Calculations with PBEsol+D3(BJ) in GPAW with local orbitals are used to determine the strain along [0001] under uniaxial stress at which CaZn2P2 (P-3m1) attains a minimum direct gap of 1.00 eV, to within 0.01 eV. Before these calculations were made, the structures had been relaxed with a different method, PBEsol. It should be kept in mind that the available settings are restricted to -3, -2, -1 and 0 %, and no calculation can be performed between or beyond them.

The first run, at 0 %, gives 1.05 eV.

The search began at an end of the available settings, where the result proved too high. With every remaining option on the opposite side, the natural next step was −1 %, and it produced 1.00 eV.

This lies within the tolerance, and the search ends here.